# A crystal with a specified formation energy from among crystals that contain lanthanum

Among 10 crystals that contain lanthanum, we searched for one with a formation energy of -3.18 eV/atom, within 0.10 eV/atom, calculating one candidate at a time with CP2K at the PBEsol level. Table entries below give the volume per atom of each candidate as known from earlier calculations.

```
candidate,structure,volume per atom (Å³)
KLaZr2O6,Pmm2,14.076
LaNiBN,P4/nmm,12.802
La2CuAgSb4,P-4m2,25.612
La2LuAlO6,C2/m,12.708
NaLaHf2O6,P4/mmm,13.310
La2In3Sn2Pb,Pmmm,27.511
La2ZrPbO6,R-3,16.345
LaNbO4,C2/c,13.747
LaGePb,P-6m2,28.697
La2ZnGaNi8,P-6m2,14.487
```

Earlier results for crystals that contain lanthanum show that those with a larger volume per atom mostly have a higher formation energy. This guides the choice among the candidates.

The first candidate is NaLaHf2O6, with a calculated formation energy of -3.38 eV/atom. Being too low, this led us to a candidate with a larger volume per atom, namely KLaZr2O6 (14.076 Å³), for which the calculation gives -3.26 eV/atom. As this value agrees with -3.18 eV/atom within the tolerance, this is the crystal sought, and the search ends here.